## Selecting from crystals of space group Pm by effective electron mass

There are 11 crystals of space group Pm to choose from. We want an effective electron mass of 0.59 mₑ, with a tolerance of 0.02 mₑ. VASP 6.6.1 computes one candidate at a time with rev-vdW-DF2. The band gaps below are taken from earlier calculations, one per candidate.

| candidate | band gap (eV) |
|---|---|
| Ga4In4Se7S | 0.37 |
| WMo3Te4Se3S | 0.76 |
| Ge8TeSe4S3 | 0.69 |
| Zn3SnS4 | 1.60 |
| Ge3SnO4 | 1.01 |
| Ge8TeSe5S2 | 0.62 |
| Ge7SnTeSe5S2 | 0.63 |
| InSbSe | 0.71 |
| WMo3Se4S4 | 0.75 |
| Mo4Te3Se4S | 0.64 |
| CrMo3O12 | 1.01 |

For crystals of space group Pm, band gaps and effective electron masses mostly rise together in earlier results. So a larger band gap points to a larger effective electron mass. The choice follows this rule.

We start with Ge7SnTeSe5S2. The result is 0.24 mₑ. The value is too low. We choose Ge3SnO4, whose band gap is larger, at 1.01 eV. It returns 0.59 mₑ. This matches the target of 0.59 mₑ. The crystal sought is found after two runs.